**Picking out one of the crystals that contain rhenium by its effective electron mass**

Suppose we want a crystal with an effective electron mass of 2.407 mₑ, give or take 0.060 mₑ, among 8 crystals that contain rhenium. We calculate the effective electron mass of the candidates one by one with PBE, using GPAW 26.7.0. For each candidate, the minimum direct gap is known from previous calculations. These values are collected here.

```
candidate   structure  minimum direct gap (eV)
BaCaRe2H18      P-3m1                      3.5
AgReO4         I4_1/a                      2.5
CsReO4       I4_1/amd                      4.4
CsReSe4      I4_1/amd                      0.7
SrReH9       P6_3/mmc                      3.7
RbReO4         I4_1/a                      4.3
CaReH9       P6_3/mmc                      3.2
NaReO4         I4_1/a                      3.8
```

For crystals that contain rhenium, earlier results show that the minimum direct gap and the effective electron mass mostly rise together, so that a larger minimum direct gap goes with a larger effective electron mass. We used this trend to pick the next candidate.

1. The calculation for BaCaRe2H18, the first candidate, gives 1.560 mₑ.
2. We need to bring the value up, so the next crystal should have a larger minimum direct gap. We pick CsReO4 (4.4 eV) and get 2.435 mₑ.

This crystal is therefore the one we set out to find, with 2.407 mₑ as the target, and no further candidates needed checking.